This section determines, by PBEsol calculations in Quantum ESPRESSO 7.5, the share of Ga replaced by In that brings the volume per atom of AlGa5N6 (P31m) to 13.838 Å³ with a tolerance of 0.200 Å³. Runs may be carried out at 0, 20, 60, 80 and 100 %, and at no other settings.

A first calculation at 20 % returns 11.816 Å³. That is too low, but which way to go is not yet known from one run. A trial at 60 % gives 13.094 Å³. A straight line through the last two runs reaches the target at about 83 %. The nearest available setting is 80 %, which gives 13.781 Å³. With this the target of 13.838 Å³ is met to within tolerance, and no further runs are needed.